## Finding the strain along [0001] under uniaxial stress that gives InAlN2 (P3m1) a wanted volume per atom

Using PBEsol in VASP, we calculate the volume per atom of InAlN2 (P3m1) at several values of the strain along [0001] under uniaxial stress until it reaches 12.82 Å³, within 0.01 Å³. Here the available settings are -1.5, 0, +1.5 and +3 %, and results exist for no others.

A first calculation at 0 % yields 12.91 Å³. The result up to now is too high. It is known that stretching a crystal usually gives it more volume, so the setting should be changed in that sense, and we therefore try −1.5 %, obtaining 12.83 Å³. This is within the tolerance, so the search ends here after two runs.